The question for NaF (rock salt) is which pressure gives a width of the top valence band of 0.66 eV within 0.01 eV. Runs with PBEsol in the unnamed code settle it. We can run the calculation at -1, 0, 0.3 and 5 GPa, but not at any other setting.

At 0 GPa, the first result is 0.58 eV. The result falls short of the target. To find the direction, we run at 5 GPa and obtain 0.66 eV. The result is close enough to 0.66 eV, and no further runs are needed.